Problem: which of 12 crystals that contain hafnium has a formation energy of −3.1852 eV/atom, within 0.1000 eV/atom? The formation energy is calculated with PBE in CP2K, one candidate at a time.

The candidates, with their known mean atomic mass:

```
candidate,structure,mean atomic mass (u)
Zr2HfTaSi4,Pmmm,82
Zr2HfTi2O10,R-3m,41
HfNb3S8,Cmmm,59
YHf2Nb,Pmm2,135
Hf12CoAgBi4,P-62m,175
Hf2In2O7,C2/m,64
HfPdO3,R-3,67
HfTaCN,R3m,96
Sr2HfTiO6,I4/m,50
Hf2TiSi6,C222,64
ZrHfZn2,P4mm,100
SrHfAs6,Cm,89
```

Earlier results for crystals that contain hafnium show that those with a higher mean atomic mass mostly have a higher formation energy. This guides the choice of the next candidate.

The search begins with Hf12CoAgBi4, which gives −0.1816 eV/atom. Since the value exceeds the target, we move to a lower mean atomic mass and take Zr2HfTaSi4, whose mean atomic mass is 82 u. The result is −0.4492 eV/atom. The value is above the target. The next candidate, Zr2HfTi2O10, has a lower mean atomic mass of 41 u and yields −3.1405 eV/atom. The tolerance is met, and the search ends with this crystal.